Calculations with HSE06@PBE in GPAW are used to track down the biaxial strain in the (111) plane at which the minimum direct gap of GaP (zinc blende) comes to 2.091 eV, allowing a margin of 0.020 eV. Before these calculations, the crystal structures had been relaxed with a different method, PBE. Because runs can only be performed at -0.8, 0, +0.8 and +1.6 %, the question comes down to choosing among these settings.

The search begins at 0 %, where the result is 2.450 eV.

Since the value is too high and the direction is not yet known, a second run is made at -0.8 %. It yields 2.531 eV.

Going that way made things worse, so the search switches sides and lands at +0.8 %, with a result of 2.274 eV.

Fitting a straight line to the last two points puts the target near +1.94 %. At +1.6 %, the nearest setting available, the result is 2.098 eV.

With that, the target of 2.091 eV is met within the tolerance, and four runs turned out to be enough.